This memo covers a search through 13 crystals of space group R-3m that contain magnesium for an elastic constant C11 of 80.86 GPa, with a tolerance of 9.00 GPa. I run PBEsol calculations in the unnamed plane-wave code on one candidate at a time. The candidates and their formation energies, taken from earlier calculations, are listed below.

| candidate | formation energy (eV/atom) |
|---|---|
| MgSn2P2 | -0.2596 |
| Mg2GaIn3O8 | -1.9804 |
| Mg3ZnSn2O8 | -2.0980 |
| La2Mg17 | -0.0664 |
| Mg3ZnSi2O8 | -2.6281 |
| Ca3MgC4N8 | -0.8474 |
| MgSn2As2 | -0.2500 |
| MgSn3C4N8 | -0.0043 |
| MgGa3Ni4 | -0.3953 |
| Mg3ZnO4 | -2.4170 |
| MgZn3C4N8 | -0.1878 |
| Mg8TeSe4S3 | -1.2514 |
| Mg2Ni3B | -0.2236 |

Earlier results for crystals of space group R-3m that contain magnesium show that those with a higher formation energy mostly have a lower elastic constant C11. This relation guides the choice among the candidates. The first calculation, for Mg3ZnSn2O8, gives an elastic constant C11 of 256.94 GPa. That is too high, so the next candidate should have a higher formation energy. I chose MgSn2As2, whose formation energy is -0.2500 eV/atom. It gives 99.97 GPa. The straight line through the last two results meets the target near a formation energy of -0.0250 eV/atom, so I ran MgSn3C4N8, whose formation energy of -0.0043 eV/atom is the closest left. It gives 88.63 GPa. The result meets the target value 80.86 GPa, so this is the crystal I was looking for.